## Screening crystals that contain vanadium for a prescribed formation energy

Among 12 crystals that contain vanadium, we look for one with a formation energy of -2.75 eV/atom within 0.10 eV/atom. The formation energy is calculated for one candidate at a time with r2SCAN in VASP. Earlier calculations provide the mean nearest-neighbour distance for every candidate. The following table collects these values.

| candidate | structure | mean nearest-neighbour distance (Å) |
|---|---|---|
| Zr2V2C3N | R-3m | 2.1951 |
| Ti5V3Si8 | Cmmm | 2.5370 |
| NbVN2 | P-6m2 | 2.1242 |
| VCuCl2F | P2/m | 2.2510 |
| HfVIr6 | Fm-3m | 2.7441 |
| ZrTi2VSi4 | Pmm2 | 2.5579 |
| Nb3VO8 | Pmmm | 1.9971 |
| VPt4Ge | P-6m2 | 2.5745 |
| Ti2VWSi4 | Pmm2 | 2.5671 |
| TaVC | P-3m1 | 2.1131 |
| NbVO4 | C2/c | 1.9395 |
| HfTi2VSi8 | Pm | 2.4928 |

Earlier results for crystals that contain vanadium show that those with a larger mean nearest-neighbour distance mostly have a higher formation energy. This guides the choice among the candidates. The search starts with Ti2VWSi4, which gives -0.31 eV/atom. The value lies above the target. The next choice is Nb3VO8, with a smaller mean nearest-neighbour distance of 1.9971 Å. It gives -2.81 eV/atom. This value is within the tolerance. The search ends with this crystal, after two runs.